Finding the right pressure for a chosen lattice parameter c in WSnSe4 (P2/m)

We want the pressure at which WSnSe4 (P2/m) has a lattice parameter c of 6.954 Å, to within 0.004 Å, and we find it with optB88-vdW calculations in SIESTA. The possible settings are 0, 1, 2 and 3 GPa. Runs at other values are not an option.

The search opens at 0 GPa, with a result of 7.003 Å. The value so far is too high. Since pressure usually shortens the lattice parameters, the next setting to try is 2 GPa, which gives 6.953 Å.

That is close enough, and the search ends. If we interpolate between the runs, exactly 6.954 Å falls at about 1.96 GPa.